It was to be determined which of 13 crystals that contain calcium has a Debye temperature of 499.0 K within 10.0 K. Candidates were calculated one after the other using VASP at the PBE level.

The mean atomic mass, already known for each candidate, is listed in the following table.

```
candidate         structure  mean atomic mass (u)
K5SrCaP3              I-4m2                    42
CaPdBr6                 R-3                    78
Ca3GeAs               Pm-3m                    54
CaNi2           cubic Laves                    52
CaAl2           cubic Laves                    31
Sr2CaO3               P-3m1                    44
CaPt2           cubic Laves                   143
CaCdAsI                Pmm2                    89
CsCaF3     cubic perovskite                    46
CaPd2           cubic Laves                    84
Ca3PbF8               Pm-3m                    40
CaTiSeO2             P4/mmm                    40
CsCaH3     cubic perovskite                    35
```

Since, for crystals that contain calcium, a higher mean atomic mass has mostly been accompanied by a lower Debye temperature in earlier results, candidates are chosen with this in view.

1. K5SrCaP3 was calculated first, yielding a Debye temperature of 253.3 K.
2. Since the last result was too low, a candidate with a lower mean atomic mass was taken. For CaAl2 (31 u), 494.5 K was obtained.

This crystal meets the tolerance and is recorded as the result of the search, which required two runs.